# The lattice parameter c of Zn4SeS3 (P3m1) as a function of pressure: search for the target value

The pressure at which the lattice parameter c of Zn4SeS3 (P3m1) reaches 12.6537 Å within 0.0100 Å is sought. It is determined by CHGNet 0.3.0 calculations with the chgnet package. Only 0, 1.5, 3 and 4.5 GPa are supported as settings for new runs.

A first run is made at 0 GPa, giving 12.8010 Å. It is known that pressure usually shortens the lattice parameters. With the current value too high, 1.5 GPa was therefore chosen next, and 12.7309 Å was obtained. From a straight line through the last two results, the target is expected at about 3.2 GPa. The run at 3 GPa, the nearest possible, gives 12.6743 Å. Since the target has not yet been reached in this direction, 4.5 GPa is taken next, with the result 12.6182 Å. The target of 12.6537 Å is bracketed by the adjacent settings 3 GPa and 4.5 GPa, neither of which is close enough. The best available result is therefore 12.6743 Å, from 3 GPa. A straight line between the two results reaches 12.6537 Å at approximately 3.6 GPa.